### Searching among crystals of three elements for a chosen refractive index

Which of 12 crystals of three elements has a refractive index of 1.718, within 0.040? Calculations with PBEsol in VASP 6.6.1, one candidate at a time, can find out.

Previous calculations supply the band gap for all of the candidates, collected here.

```
candidate  structure  band gap (eV)
CsLiSe        P4/nmm          2.389
K2PdF6         Fm-3m          2.184
ZrSiO4        Pmc2_1          4.477
K2PtBr6       P4/mnc          1.351
Al2CS          I-42d          1.556
Cs3AlF6        Fm-3m          6.484
ZrSnS4           I-4          1.357
KSbO3            R-3          2.800
MgCrO4      I4_1/amd          1.974
PbCO3           Pnma          3.243
Cs2HgS       Heusler          1.690
Ga2SiS         I-42d          1.317
```

A useful pattern holds for crystals of three elements in earlier results: a larger band gap mostly comes with a lower refractive index.

Starting with MgCrO4, the calculation gives 2.047.

Too high, then. Next is KSbO3, whose band gap of 2.800 eV is larger, and it yields 1.798.

Going by a straight line through the last two results, the target should sit at a band gap of about 3.065 eV. Next comes PbCO3 (3.243 eV), giving 2.050.

That result for PbCO3 does not fit the rule of thumb, showing that more than band gap is at play. More candidates remain to be tried. Since the value is above the target, ZrSiO4 follows, its band gap of 4.477 eV being larger. It returns 1.697.

That matches the target of 1.718, so this crystal is the one sought.